The goal was to find, among 9 crystals that contain lutetium, a crystal with a minimum direct gap of 2.40 eV, give or take 0.08 eV. Candidates were calculated one by one with LDA in GPAW. The calculations started from structures that had already been relaxed with PBEsol.

The mean atomic mass was already known for every candidate, as the table below lists.

```
candidate  structure  mean atomic mass (u)
RbLuS2          R-3m                    81
LuBO3           R-3c                    47
NaLuHf2O6       Pmm2                    65
LuBi2ClO4     P4/mmm                    87
LuScO3          P3m1                    54
LaLuAl2O6      P-3m1                    46
LuAl3N4         P3m1                    39
LuVO4       I4_1/amd                    48
RbLuTe2         R-3m                   129
```

Previous calculations on crystals that contain lutetium had shown a tendency for the minimum direct gap to be smaller when the mean atomic mass was higher. That tendency guided which candidate came next.

LuBi2ClO4 was calculated first. Its minimum direct gap came to 1.44 eV. The result fell short, so a crystal with a lower mean atomic mass came next. NaLuHf2O6, at 65 u, gave 3.45 eV. Joining the last two results with a straight line suggested a mean atomic mass near 76 u. RbLuS2, at 81 u, was the nearest remaining choice and gave 2.83 eV. Here the trail went cold. The wanted crystal, going by the results and the rule that had shaped the search, needed a mean atomic mass between 81 u and 87 u. Every candidate still waiting to be tried fell outside those bounds. Of all the crystals computed, RbLuS2's value of 2.83 eV had been the closest.